The aim is to find which of 8 crystals that contain caesium has a minimum direct gap of 0.360 eV, within 0.070 eV. The minimum direct gap is calculated with r2SCAN+D3(BJ) in GPAW, one candidate at a time. The table below gives the volume per atom of each candidate, taken from earlier calculations.

```
candidate	volume per atom (Å³)
CsSnI2Br (P4/mmm)	44.75
CsPbBr3 (cubic perovskite)	40.96
CsPbIF2 (P4/mmm)	31.85
CsMgBiH6 (P3m1)	19.15
CsPbI2Br (P4/mmm)	47.05
Cs3AuTe (P6_3/mmc)	61.04
CsCl (rock salt)	41.79
CsAgF2 (P4/mmm)	20.97
```

In earlier results for crystals that contain caesium, candidates with a larger volume per atom have mostly had a smaller minimum direct gap. This is used here to narrow the choice.

The first candidate is CsPbIF2, and its minimum direct gap comes out as 2.353 eV. The value is above the target. The next candidate therefore has a larger volume per atom: CsSnI2Br, at 44.75 Å³, gives 0.358 eV. This is the crystal the search was looking for, so no further candidates need to be checked.